At which share of As replaced by P does the lattice parameter a of In2CdSnAs4 (I-42m) come to 6.2165 Å, within 0.0100 Å? This was determined from PET-OMat-S calculations performed in UPET. Runs are available at 0, 25, 50, 75 and 100 % and at no other settings.

The first calculation, at 50 %, gave 6.0850 Å.

With the value too low and only one run available, the direction was uncertain, so a second calculation was carried out at 75 %. It gave 6.0294 Å.

Since the change was in the wrong direction, the next run was placed on the other side, at 0 %, which yielded 6.2103 Å.

The result is within the tolerance, and no further runs were needed. In total the search took three runs.